# Searching crystals of space group P3m1 that contain arsenic for a wanted volume per atom

We want to find which of 10 crystals of space group P3m1 that contain arsenic has a volume per atom of 15.8 Å³, within 0.4 Å³. We calculate the volume per atom for one candidate at a time with PBEsol in VASP 6.6.1.

We already know the mean atomic mass of all candidates, as the following table shows.

```
candidate,mean atomic mass (u)
B3SbAs2N2,42
B3BiAs2,65
SrEuAgAuAs2,116
Al5GaSb3As3,66
NaLi5As2,26
Al2In6AsP7,65
GaB2As2P,45
AlIn3As4,84
AlSb2AsP2,68
Ga5InSbAs5,80
```

The choice follows a trend from earlier results. In crystals of space group P3m1 that contain arsenic, the volume per atom is mostly larger when the mean atomic mass is higher. Our first calculation treats Ga5InSbAs5 and gives a volume per atom of 24.6 Å³. Since the last value is too high, the next candidate is B3SbAs2N2, with a lower mean atomic mass of 42 u. We obtain 12.7 Å³. We fit a straight line to the last two results and obtain a mean atomic mass of about 52 u for the target. The closest remaining candidate, GaB2As2P with 45 u, gives 15.6 Å³. This matches 15.8 Å³ within the tolerance, so the search ends here after three runs.